The question is which of 11 crystals that contain sodium has a bulk modulus of 24.7 GPa, within 6.0 GPa. I calculate the bulk modulus with MACE-MPA-0 in MACE, one candidate at a time.

We already have the formation energy for every candidate from earlier calculations. They are:

<table>
<tr><th>candidate</th><th>formation energy (eV/atom)</th></tr>
<tr><td>NaLiFe2As2 (P4mm)</td><td>-0.34</td></tr>
<tr><td>NaTiTa2O6 (Fm-3m)</td><td>-2.44</td></tr>
<tr><td>NaLaTi2O6 (Fm-3m)</td><td>-3.16</td></tr>
<tr><td>NaZr2BiO6 (R3)</td><td>-2.72</td></tr>
<tr><td>Na12In2CuAgO8 (Amm2)</td><td>-1.19</td></tr>
<tr><td>NaLiLu2O4 (I-4m2)</td><td>-3.08</td></tr>
<tr><td>Na2LaLuO4 (I-4m2)</td><td>-2.90</td></tr>
<tr><td>NaAgO (R3m)</td><td>-0.65</td></tr>
<tr><td>Na5Sr2As3 (I4/mmm)</td><td>-0.60</td></tr>
<tr><td>NaLi5MnCl8 (Immm)</td><td>-1.77</td></tr>
<tr><td>NaBiS2 (Cccm)</td><td>-0.75</td></tr>
</table>

Among crystals that contain sodium, a higher formation energy mostly goes with a lower bulk modulus, according to earlier results. That guides which candidate I try.

NaLaTi2O6 goes first, at 189.6 GPa. That is too high, so I take a crystal with a higher formation energy next: Na5Sr2As3, whose formation energy is -0.60 eV/atom. It gives 25.9 GPa. It falls within the tolerance, so this crystal is the one, found after two runs.